# Finding a crystal with a given effective electron mass among crystals that contain cadmium

Which of 14 crystals that contain cadmium has an effective electron mass of 0.72 mₑ, within 0.02 mₑ? The effective electron mass is calculated for one candidate at a time, with GLLB-SC in GPAW. All structures had been relaxed with PBEsol first. That is a different method from the one used here.

Earlier calculations provide the minimum direct gap. The table shows it for each candidate.

<table>
<tr><th>candidate</th><th>minimum direct gap (eV)</th></tr>
<tr><td>CdGePbTe4 (I-4)</td><td>1.20</td></tr>
<tr><td>CdS (wurtzite)</td><td>2.49</td></tr>
<tr><td>Zn3CdSeS3 (Pm)</td><td>2.89</td></tr>
<tr><td>Zn3CdTe4 (P-43m)</td><td>1.80</td></tr>
<tr><td>Be3CdF8 (C2/m)</td><td>9.33</td></tr>
<tr><td>MgZn2CdSe4 (Cm)</td><td>2.42</td></tr>
<tr><td>Cd3TeSeS (Cm)</td><td>1.29</td></tr>
<tr><td>CdGePbS4 (I-4)</td><td>3.67</td></tr>
<tr><td>Cd3Br4F2 (I4/mmm)</td><td>3.50</td></tr>
<tr><td>ZnBeCd4Te4Se2 (P3m1)</td><td>1.04</td></tr>
<tr><td>CdF2 (fluorite)</td><td>6.61</td></tr>
<tr><td>ZnCd5SeS5 (P2)</td><td>2.29</td></tr>
<tr><td>Zn3Cd3Te5S (Cm)</td><td>1.35</td></tr>
<tr><td>ZnCd3Se3S (Cm)</td><td>1.58</td></tr>
</table>

Earlier results for crystals that contain cadmium show that a larger minimum direct gap mostly goes with a larger effective electron mass. We use this to choose.

The calculation for MgZn2CdSe4 comes first. It gives an effective electron mass of 0.14 mₑ.

The value is too low. A larger minimum direct gap should help, so we try CdF2 (6.61 eV). It gives 0.47 mₑ.

Too low. Next is Be3CdF8, whose minimum direct gap is larger (9.33 eV). The result is 0.73 mₑ.

This crystal matches the target. The search ends.